## Finding the biaxial strain in the (001) plane that gives Ti2NbVO8 (Cm) a chosen mean nearest-neighbour distance

This section determines the biaxial strain in the (001) plane that brings the mean nearest-neighbour distance of Ti2NbVO8 (Cm) to 1.8659 Å within 0.0020 Å. The calculations use PET-OMat-S+D3(BJ) in UPET. Our calculations admit no settings other than -2, -1, 0, +1 and +2 %.

The first run, at +2 %, gives 1.8894 Å. The value so far is too high. Since stretching a crystal usually moves its atoms apart, the next run moves to 0 %, which gives 1.8733 Å. The last two runs, joined by a straight line, point to roughly -0.9 %. We choose -1 %, the nearest available setting, and find 1.8656 Å. This lies within the tolerance, and the search ends after three runs.